Tuning the density of CoW5 (Cmmm) by pressure

The question is which pressure gives CoW5 (Cmmm) a density of 17.87 g/cm³, allowing 0.02 g/cm³. It is settled by EAM calculations in LAMMPS. The data cover the settings 0, 2.5, 5 and 7.5 GPa and no others.

The search begins at 0 GPa, with a result of 17.55 g/cm³.

The value so far is too low. Since pressure raises the density, the next setting is 5 GPa, on the side this points to. It gives 17.87 g/cm³. Here the result is close enough to 17.87 g/cm³ to fall within the tolerance, which ends the search.